**Identification of a crystal of prescribed volume per atom among crystals of space group P4/mmm**

Calculations with PBE in VASP were performed for one candidate at a time, in order to identify among 9 crystals of space group P4/mmm one whose volume per atom is 29.265 Å³, within 0.300 Å³. Each candidate's mean atomic mass, known beforehand, is shown below.

| candidate | mean atomic mass (u) |
|---|---|
| GaFeNi2N | 51.39 |
| Ga2Ag | 82.44 |
| CsInSn2O6 | 58.11 |
| Ga2Au | 112.14 |
| Li3Mn | 18.94 |
| Sr2TaInO6 | 56.70 |
| Sc5Ni15B | 53.14 |
| Pb4Se3S | 137.22 |
| Er2Ga8Co | 86.48 |

In the search, use was made of the tendency, seen in earlier results for crystals of space group P4/mmm, of a higher mean atomic mass to go mostly with a larger volume per atom. A value of 16.737 Å³ was obtained for the first candidate, Li3Mn. A crystal with a higher mean atomic mass was needed after this low value, and Ga2Au, at 112.14 u, was calculated, giving 19.408 Å³. Too low a result led to the choice of a crystal with a higher mean atomic mass, namely Pb4Se3S (137.22 u), which yielded 29.174 Å³. The result matches the target of 29.265 Å³, and the search among the crystals was ended.